### Which of the crystals that contain iron has the wanted net spin moment per atom

There are 8 crystals that contain iron to choose from, and the goal is a net spin moment per atom of 0.90 μB within 0.02 μB. Candidates are calculated in turn with PBEsol in SIESTA 5.4.2. Before these calculations, the structures had been relaxed with r2SCAN. The density of states near the Fermi level of each candidate is already known from earlier calculations:

```
candidate     structure  DOS within 0.2 eV of the Fermi level (states/eV per atom)
YFeO3          P6_3/mmc                                                       0.50
TiFeO3              R-3                                                       0.39
Fe3Ni3Pt2         P-4m2                                                       0.93
Fe2CoNi3Pt2        Pmmm                                                       0.66
MnFePt6          P4/mmm                                                       0.80
InFe             P6/mmm                                                       0.76
Ba2Fe2Se2OF2     I4/mmm                                                       0.34
Fe4AsC2Cl         P-6m2                                                       0.77
```

For crystals that contain iron, earlier results link a higher density of states near the Fermi level to a larger net spin moment per atom in most cases. This is used to pick the next candidate.

1. Starting with MnFePt6, the calculated net spin moment per atom is 1.09 μB.
2. The result is above the target, so I moved to a crystal with a lower density of states near the Fermi level, namely Fe2CoNi3Pt2 at 0.66 states/eV per atom. It gives 1.32 μB.
3. Against the rule of thumb, Fe2CoNi3Pt2 took the value further from the target. Clearly the density of states near the Fermi level does not decide everything, and the search continues. To bring the value down, the next candidate has a lower density of states near the Fermi level: Ba2Fe2Se2OF2 (0.34 states/eV per atom). The result is 0.89 μB.

The value is acceptably close to 0.90 μB, which makes this crystal the answer.